Selecting from films that contain niobium by work function

Using PBEsol in VASP, candidates from 10 films that contain niobium are calculated one after another until one has a work function of 4.083 eV, within 0.030 eV. Candidates and their mean nearest-neighbour distance, known from earlier calculations:

```
candidate       crystal structure                     film  mean nearest-neighbour distance (Å)
NbWSi4(010)                P2_1/m                    6.9 Å                                2.562
NbWMo(100)                   Fmm2                    4.8 Å                                2.532
NbAs2(110)                 I4/mmm                    4.8 Å                                2.613
Hf4NbC3N2(010)               Imm2                    4.5 Å                                2.175
NbW4(010)                    Fmmm                    4.5 Å                                2.595
TaNbN2(11-20)               P-6m2                    7.3 Å                                2.129
Ta2NbMo3(010)                   –  14 Å, Nb at the surface                                2.715
NbW(010)                     Cmmm                    6.8 Å                                2.730
Ta2NbN3(010)                 Amm2                    4.4 Å                                2.102
Nb2Cr2CN(110)                P4mm                    4.3 Å                                2.030
```

Among films that contain niobium, a larger mean nearest-neighbour distance has mostly gone with a larger work function in earlier results, and the choice follows this.

The first candidate is Ta2NbMo3(010). Its work function comes out at 4.638 eV. The result exceeds the target, so the search moves to a smaller mean nearest-neighbour distance: NbWMo(100) (2.532 Å) yields 4.039 eV. Joining the last two results by a straight line points to a mean nearest-neighbour distance of about 2.545 Å. Among the rest, NbWSi4(010), at 2.562 Å, is closest. Its result is 4.177 eV. After three runs, the search stops without a result. The results so far and the rule behind the search put the mean nearest-neighbour distance of the wanted crystal between 2.532 Å and 2.562 Å. No untried candidate lies in that range. The closest result was NbWMo(100), with 4.039 eV.